Finding the right minimum direct gap among crystals that contain silicon

Which of 10 crystals that contain silicon had a minimum direct gap of 0.9 eV, within 0.2 eV? The minimum direct gap was calculated for one candidate at a time with TPSS in VASP. The structures used here had first been relaxed with PBE.

Each candidate's mean atomic mass was already available and is listed below.

```
candidate          mean atomic mass (u)
SiGeO4 (P2_1)                     27.45
SiGe (P3m1)                       50.36
MgSiN2 (Pna2_1)                   20.10
Si5SnC6 (Cm)                      27.60
Si2GeSn3N8 (C2)                   42.64
Ba2ZrSi2O8 (P4bm)                 42.31
Si2Ge3Sn (I-4m2)                  65.46
SiGe (Cm)                         50.36
Zr3Si3N8 (P-6)                    33.57
SnSiO4 (P2_1)                     35.13
```

Earlier results for crystals that contain silicon showed that those with a higher mean atomic mass mostly had a smaller minimum direct gap, and this guided the choice.

1. The calculation for SiGe (Cm), the first candidate, gave 0.6 eV.
2. Too low, and the search moved to a lower mean atomic mass, choosing Ba2ZrSi2O8 (42.31 u), which gave 4.8 eV.
3. That was too high, so the next candidate had a higher mean atomic mass: Si2GeSn3N8, with 42.64 u. It gave 1.0 eV.

With that result, the search had found its crystal after three runs.